**Locating a prescribed formation energy within a set of crystals of space group I-4m2**

The search covers 9 crystals of space group I-4m2. The target is a formation energy of -3.021 eV/atom with a tolerance of 0.070 eV/atom, and each candidate is calculated singly with MACE-MPA-0+D3(BJ) in MACE. The table below lists the volume per atom for each candidate. These values come from earlier calculations.

| candidate | volume per atom (Å³) |
|---|---|
| AlGa4P5 | 20.221 |
| HfGeSn2O8 | 12.566 |
| ZrHfSe4 | 25.130 |
| AlGa4N5 | 11.209 |
| ScNbSi2O8 | 10.657 |
| In5AsP4 | 26.457 |
| AlGa4As5 | 22.835 |
| AlGa4Sb5 | 28.735 |
| Y5Sc3In4N12 | 13.143 |

Earlier work on crystals of space group I-4m2 links the volume per atom to the formation energy. Where the volume per atom is larger, the formation energy is mostly higher as well. This guides the selection. For the first candidate, ZrHfSe4, the formation energy is -1.187 eV/atom. This result is too high. A crystal with a smaller volume per atom is taken next. This is AlGa4N5, with a volume per atom of 11.209 Å³, and it gives -0.809 eV/atom. With AlGa4N5, the value moved away from the target instead of toward it. The volume per atom does not account for everything. The search is continued. Since the result is too high, a candidate with a smaller volume per atom is chosen. ScNbSi2O8 has a volume per atom of 10.657 Å³ and gives -3.048 eV/atom. It meets the target of -3.021 eV/atom within the tolerance. The search ends after three runs.